Selecting among crystals that contain niobium by density of states near the Fermi level

The aim is to identify one of 11 crystals that contain niobium with a density of states near the Fermi level of 0.859 states/eV per atom, accurate to 0.030 states/eV per atom, and PBE calculations in SIESTA are carried out candidate by candidate. The volume per atom of each candidate is known from earlier calculations and is listed in the following table.

```json
[
  {"candidate": "Hf7Nb2", "structure": "P-6m2", "volume per atom (Å³)": 21.502},
  {"candidate": "NbH2", "structure": "fluorite", "volume per atom (Å³)": 7.913},
  {"candidate": "TaNbN2", "structure": "C2/m", "volume per atom (Å³)": 10.947},
  {"candidate": "Ti7Nb2", "structure": "P-6m2", "volume per atom (Å³)": 17.508},
  {"candidate": "NbMoCN", "structure": "P4/mmm", "volume per atom (Å³)": 10.706},
  {"candidate": "TaNb2C3", "structure": "P-6m2", "volume per atom (Å³)": 11.662},
  {"candidate": "NbAlCoRu", "structure": "P4mm", "volume per atom (Å³)": 14.118},
  {"candidate": "ZrHfNb3CN4", "structure": "Imm2", "volume per atom (Å³)": 11.469},
  {"candidate": "Zr7Nb2", "structure": "P-6m2", "volume per atom (Å³)": 22.092},
  {"candidate": "Ta2NbN3", "structure": "Cm", "volume per atom (Å³)": 10.983},
  {"candidate": "NbP", "structure": "rock salt", "volume per atom (Å³)": 16.415}
]
```

The choice of candidates was guided by earlier results for crystals that contain niobium, in which a larger volume per atom is mostly accompanied by a higher density of states near the Fermi level.

The search starts with Zr7Nb2, for which the calculation gives 1.194 states/eV per atom. Too high a result leads next to Ti7Nb2, whose volume per atom of 17.508 Å³ is smaller, and the calculation gives 1.300 states/eV per atom. With Ti7Nb2 the search moves away from the target, which indicates that the volume per atom alone does not decide the outcome. Because the last value is too high, TaNb2C3 is chosen next for its smaller volume per atom of 11.662 Å³, yielding 0.839 states/eV per atom. This value matches the target of 0.859 states/eV per atom within the tolerance, so this crystal is the one sought.